We look for a crystal with a band gap of 4.78 eV, within 0.10 eV, among 14 crystals that contain nitrogen, calculating one candidate after another with HSE06 in the unnamed code. The structures used here come from an earlier relaxation with PBE, a different method from the one used for the values.

The candidates and their known values of mean atomic mass are these:

<table>
<tr><th>candidate</th><th>mean atomic mass (u)</th></tr>
<tr><td>MgZnSi2P3N (P1)</td><td>32</td></tr>
<tr><td>Zr2NbAl3N6 (P3m1)</td><td>37</td></tr>
<tr><td>InN (NiAs type)</td><td>64</td></tr>
<tr><td>V3Bi3N8 (Pm)</td><td>64</td></tr>
<tr><td>Y2Sc3In3N8 (Cmm2)</td><td>48</td></tr>
<tr><td>GaInAsN (Cm)</td><td>68</td></tr>
<tr><td>MgSiN2 (I-42d)</td><td>20</td></tr>
<tr><td>TaN (wurtzite)</td><td>97</td></tr>
<tr><td>Mg4SiSn3N8 (R3m)</td><td>37</td></tr>
<tr><td>Sc3Al2N5 (C2/m)</td><td>26</td></tr>
<tr><td>TiPbN2 (P-6m2)</td><td>71</td></tr>
<tr><td>TaNbN2 (P4/mmm)</td><td>75</td></tr>
<tr><td>Sc3GaN4 (P-43m)</td><td>33</td></tr>
<tr><td>YSc4InN6 (C2)</td><td>39</td></tr>
</table>

For crystals that contain nitrogen, past results indicate that the mean atomic mass and the band gap tend to move in opposite directions. A higher mean atomic mass therefore points to a smaller band gap, which informs the next choice.

1. We start with TiPbN2, which gives 0.00 eV.
2. Too low, so we turn to a lower mean atomic mass, choosing MgSiN2 (20 u), which gives 4.72 eV.

With that result, the search has found its crystal, after two runs.